### Screening crystals that contain nitrogen for a crystal with a given elastic constant C33

Suppose we need a crystal with an elastic constant C33 of 198 GPa, within 20 GPa, from a set of 12 crystals that contain nitrogen. Calculations with PET-OMat-S in UPET 0.3.1 are done for one candidate after another. The following table gives the formation energy of the candidates, as found in earlier calculations.

| candidate | structure | formation energy (eV/atom) |
|---|---|---|
| TiTa2Nb2N5 | R-3m | −1.10 |
| VMnN | I4_1md | −0.57 |
| HgSiPN | P3m1 | 0.13 |
| Ta2Nb3CN4 | I4/mmm | −0.88 |
| YScIn2N4 | P4mm | −0.78 |
| Li12WMoN8 | P-4m2 | −0.83 |
| ScV2N2Cl | P-6m2 | −1.12 |
| Y3AlInN5 | R3m | −1.16 |
| Hf3Sn3N8 | R3 | −0.62 |
| Hf2Nb2VN5 | I4/mmm | −1.28 |
| Hf2TaNbCN3 | P4mm | −1.24 |
| Hf2CrN3 | I4/mmm | −1.37 |

For crystals that contain nitrogen, a higher formation energy mostly goes with a lower elastic constant C33, as earlier results show. We use this to choose among the candidates.

For VMnN, the first candidate, the result is 130 GPa. That falls short, so a crystal with a lower formation energy is next. For YScIn2N4, with a formation energy of −0.78 eV/atom, we find 275 GPa. Joining the two most recent results by a straight line, the target should lie at a formation energy of roughly −0.67 eV/atom. We therefore try Hf3Sn3N8 (−0.62 eV/atom) and obtain 197 GPa. This is the crystal that was sought, so the search ends here.